## Finding a target ionisation energy among films that contain oxygen

Which of 12 films that contain oxygen has an ionisation energy of 7.33 eV, within 0.10 eV? The ionisation energy is calculated for one candidate at a time, with r2SCAN+D4 in the unnamed plane-wave code.

Values of the mean nearest-neighbour distance from earlier calculations are available for all candidates and are listed below.

| candidate | crystal structure | film | mean nearest-neighbour distance (Å) |
|---|---|---|---|
| Sr3Al2O6(101) | I4/mmm | 7.4 Å | 2.012 |
| Ga2O3(11-20) | R-3 | 7.6 Å | 1.835 |
| Sr3SiO(001) | Pnma | 10.6 Å | 2.633 |
| ZnCdO2(110) | P4/mmm | 6.8 Å | 2.156 |
| Zn2GaNO2(100) | Cmc2_1 | 4.8 Å | 1.895 |
| Th2CeO6(001) | Immm | 5.8 Å | 2.326 |
| Al2Ga2SiO8(001) | C2/m | 14.9 Å | 1.773 |
| GaCuO2(11-20) | R-3m | 5.9 Å | 1.849 |
| ThSiO4(110) | I4_1/amd | 10.1 Å | 1.752 |
| Ag2O3(110) | Fdd2 | 16.2 Å | 1.981 |
| ZnHgO2(11-20) | P3m1 | 6.8 Å | 1.926 |
| MgZnO2(110) | P4/mmm | 8.5 Å | 2.104 |

In earlier results for films that contain oxygen, the mean nearest-neighbour distance and the ionisation energy mostly move in opposite directions: a larger mean nearest-neighbour distance goes with a lower ionisation energy. This is used to select the next candidate.

Starting with Sr3Al2O6(101), the ionisation energy is found to be 4.75 eV. The result falls short of the target. The next candidate therefore has a smaller mean nearest-neighbour distance: ThSiO4(110) (1.752 Å), which gives 7.27 eV. The result falls within the tolerance, and the search among the crystals stops here after two runs.